A crystal with a given band gap among crystals of space group Cmmm

Target: a band gap of 2.61 eV, within 0.20 eV. Candidates: 10 crystals of space group Cmmm. Each is calculated with r2SCAN in the unnamed plane-wave code, one at a time. For each candidate, the mean atomic mass is known in advance. The values are:

| candidate | mean atomic mass (u) |
|---|---|
| CaCd3F8 | 44 |
| TiSi | 38 |
| MgW | 104 |
| TiSi3 | 33 |
| Ca3CdF8 | 32 |
| V2O5 | 26 |
| H | 1 |
| Si3SnO8 | 28 |
| SnSiO4 | 35 |
| Ba | 137 |

Earlier results for crystals of space group Cmmm show that those with a higher mean atomic mass mostly have a smaller band gap. This guides the choice.

TiSi is calculated first. The band gap is 0.00 eV.

The result falls short of the target. We move to H, with a lower mean atomic mass of 1 u, and get 9.08 eV.

To bring the value down, a crystal with a higher mean atomic mass is chosen. This is SnSiO4 (35 u), which gives 3.02 eV.

Result: none found. The search rule and the data collected place the mean atomic mass of the wanted crystal between 35 u and 38 u. Every candidate not yet tried lies outside this range. The closest value was SnSiO4's, at 3.02 eV.